### Finding the pressure at which InAlN2 (R3m) reaches a target lattice parameter c

We now ask at which pressure the lattice parameter c of InAlN2 (R3m) reaches 16.3066 Å, to within 0.0080 Å, and we answer this with calculations using WC in SIESTA. The calculations, however, can be carried out only at 0, 1.5, 3 and 6 GPa, so any answer has to come from among these settings.

At 1.5 GPa, the first calculation gives a value of 16.4362 Å.

To correct a value that is too high, we use the fact that pressure usually shortens the lattice parameters. It points to 6 GPa as the next setting, for which we find 16.3102 Å.

This meets the target of 16.3066 Å within the tolerance, which brings the search to an end.